The task: among 10 single layers, find one with an electron affinity of 3.002 eV, within 0.080 eV. Each candidate is calculated in turn with HSE06 in VASP. Before these calculations, the crystal structures had been relaxed with another method, PBE.

Each candidate has a known band gap. These values come from earlier calculations and are listed below.

\begin{tabular}{lr}
\hline
candidate & band gap (eV) \\
\hline
TiCl3 & 2.597 \\
TlI & 3.485 \\
CaCdBr4 & 4.576 \\
BiSb3Te6 & 1.069 \\
LaGdBr6 & 5.468 \\
ZnCdI4 & 3.223 \\
Zr2Hf2Se5S3 & 1.394 \\
GeBiSbS4 & 1.535 \\
GeSnI4 & 2.521 \\
FeCl3 & 2.862 \\
\hline
\end{tabular}

For single layers, earlier results help. When the band gap is larger, the electron affinity is mostly smaller. The choice follows this trend.

The first candidate is TiCl3. Its electron affinity comes out at 4.344 eV. The value is above the target. Next is CaCdBr4, with a larger band gap of 4.576 eV. It gives 3.693 eV. That is too high. So a crystal with a larger band gap comes next: LaGdBr6, whose band gap is 5.468 eV. It gives 3.045 eV. This is within the tolerance. It is the crystal we were looking for.